**Tuning HfSnO4 (Cmmm) to a chosen volume per atom by varying the pressure**

We want to find the pressure that brings the volume per atom of HfSnO4 (Cmmm) to 12.083 Å³, give or take 0.020 Å³, using PBEsol in GPAW 26.7.0. Runs can be done at 0, 2.5, 5 and 7.5 GPa, but not at any setting in between or beyond.

We start at 0 GPa and get 12.364 Å³. So far the value is too high. Since pressure lowers the volume per atom, the next setting to try is 5 GPa, which gives 12.084 Å³. That falls close enough to 12.083 Å³, and the search is done.